Calculations with FLEUR MaX-R8.1, using LDA, are employed to determine the strain along [0001] under uniaxial stress at which the Fermi velocity of NbN (NiAs type) equals 4.13 ×10⁵ m/s to within 0.03 ×10⁵ m/s. The crystal structures had previously been relaxed with PBE. Calculations are, however, available only at -1, 0, +1 and +2 %, so the answer must be drawn from these settings alone.

A first calculation at 0 % produces 4.52 ×10⁵ m/s. As the value is above the target and the direction is not yet known, a second point is taken at +2 %, giving 4.15 ×10⁵ m/s. This falls within the tolerance, and the search concludes after two runs.